Ba2TiSnO6 (Pmm2): in-plane stress against biaxial strain in the (100) plane

For Ba2TiSnO6 (Pmm2), the in-plane stress depends on the biaxial strain in the (100) plane. Using MACE-MPA-0 in MACE 0.3.16, we search for the biaxial strain in the (100) plane that gives −6.783 GPa, within 0.600 GPa. Consider only -2.4, -1.2, +1.2 and +2.4 %, since runs at any other setting are not possible here.

The run at −1.2 % returns −3.083 GPa. The value so far is too high. Since more stretching needs more tensile stress, the next setting is −2.4 %. It gives −6.787 GPa. The value is accepted. In total, two runs were made.